Search for the pressure at which Si2GeSnO8 (Cmmm) reaches a target mean nearest-neighbour distance

This section describes a search for the pressure that brings the mean nearest-neighbour distance of Si2GeSnO8 (Cmmm) to 1.805 Å, with a tolerance of 0.002 Å. All runs use rigid-ion Morse in LAMMPS 22 Jul 2025. Only the settings 0, 5, 10, 15 and 20 GPa are available for runs.

Starting at 0 GPa, the first result is 1.835 Å. The next setting is 5 GPa, since the value so far is too high and pressure usually brings the atoms closer together. The run with 5 GPa returns 1.824 Å. The last two runs are joined by a straight line, which meets the target at roughly 13.6 GPa. A run at 15 GPa, the nearest available setting, yields 1.805 Å. The target is thereby met within the tolerance, so no further runs are made.